## Matching a required mean nearest-neighbour distance within a set of crystals that contain niobium

Using MACE-MPA-0 in MACE, calculate the mean nearest-neighbour distance of 11 crystals that contain niobium one by one until one comes to 2.209 Å within 0.020 Å. Before starting, the mean atomic mass of each crystal is available, as follows.

| candidate | mean atomic mass (u) |
|---|---|
| Hf3Nb2Al3 (P6_3/mcm) | 100.28 |
| Hf2NbWO8 (Pm) | 63.48 |
| NbCoGe (half-Heusler) | 74.82 |
| TiNbCu4 (F-43m) | 65.83 |
| LuNbPb2O6 (Fm-3m) | 77.83 |
| NaNbO3 (R-3) | 32.78 |
| ZrTiNbN3 (Imm2) | 45.67 |
| TaNb3C4 (C2/m) | 63.46 |
| TaNbIn2Fe4 (R-3m) | 90.86 |
| NbCrGe (P-62m) | 72.51 |
| HfTi2Nb3C6 (C2/m) | 52.08 |

Past results for crystals that contain niobium: where the mean atomic mass is higher, the mean nearest-neighbour distance is mostly larger too. Choosing candidates on that basis. For NbCoGe, taken first, the calculated mean nearest-neighbour distance is 2.485 Å. Going to a lower mean atomic mass because the value is too high: HfTi2Nb3C6, mean atomic mass 52.08 u, result 2.200 Å. Match found: this is the crystal that was looked for. Search closed.